My question here is simple: what share of S replaced by Se brings the Debye temperature of CaS (rock salt) to 420.21 K, give or take 6.00 K? To find out, I ran PET-MAD-S 1.6+D3(BJ) calculations in UPET 0.3.1. The settings available to me were limited to 0, 25, 50, 75 and 100 %.

I started at 100 % and got 340.04 K. Because I had started at an extreme setting and fallen short, there was only one direction left to go. I moved to 50 % and obtained 394.31 K.

Fitting a straight line to the last two runs points to about 26 %. The nearest setting, 25 %, gives 422.89 K. That is close enough to the target of 420.21 K, so the search ends after three runs.

Laid out in one place, and in the order in which they were made, the runs look like this.

| share replaced (%) | elastic Debye temperature (K) |
|---|---|
| 100 | 340.04 |
| 50 | 394.31 |
| 25 | 422.89 |